### Matching the lattice parameter a of CdAs2 (I4_122) to a target through the pressure

Question: which pressure gives CdAs2 (I4_122) a lattice parameter a of 7.8473 Å, to within 0.0050 Å? Runs with VASP at the PBEsol level settle it. The calculations are limited to 0, 0.5, 1 and 1.5 GPa.

At 0.5 GPa, the starting value is 7.9184 Å. The current value is too high. Pressure usually shortens the lattice parameters, so 1.5 GPa is the next choice, and it gives 7.8470 Å. That matches 7.8473 Å within tolerance, so the search stops here, after two runs. By interpolation, the value 7.8473 Å itself lies at about 1.496 GPa.